# Picking a crystal from crystals that contain tellurium by its minimum direct gap

The task is to pick out, among 12 crystals that contain tellurium, one with a minimum direct gap of 0.64 eV, within 0.08 eV. Each candidate is calculated in turn with PBE in CP2K 2026.2. The crystal structures used here had previously been brought to equilibrium with PBEsol.

Each candidate comes with a known mean atomic mass, collected in the table below.

```
candidate,mean atomic mass (u)
KY3TeSeS3 (P-6),68
ScGe2SbTe5 (Cm),106
Y2TeO6 (R-3),45
Pb5TeSe2S2 (R-3m),139
MgZn2Te2Se (Imm2),82
GaTlTeSe (Fmmm),120
MgZn3Te4 (Pm),91
In7Te10 (R32),122
MgZnTe2 (R3m),86
CdTe (P6_3mc),120
Cd3Te3O10 (P2_1),55
K2BiSbTe4 (C2/m),115
```

Earlier results for crystals that contain tellurium offer a useful guide: among them, a higher mean atomic mass mostly goes with a smaller minimum direct gap. That pattern shapes the choice of which candidate to try.

First in line is Cd3Te3O10, with a calculated minimum direct gap of 2.26 eV.

Being too high, the result points towards a higher mean atomic mass, so K2BiSbTe4 is tried next. Its mean atomic mass is 115 u, and it yields 1.35 eV.

That is too high, so the next candidate should have a higher mean atomic mass: Pb5TeSe2S2, with 139 u. It gives 0.38 eV.

On a linear estimate from the last two results, the target lies at a mean atomic mass near 133 u. In7Te10, with 122 u, is the closest of the remaining crystals and gives 1.00 eV.

After four runs, the search ends without a match. Judging by the results gathered so far and the rule that steered the search, the crystal we are looking for should have its mean atomic mass somewhere between 122 u and 139 u, yet none of the candidates still untried falls in that window. The nearest result came from Pb5TeSe2S2, at 0.38 eV.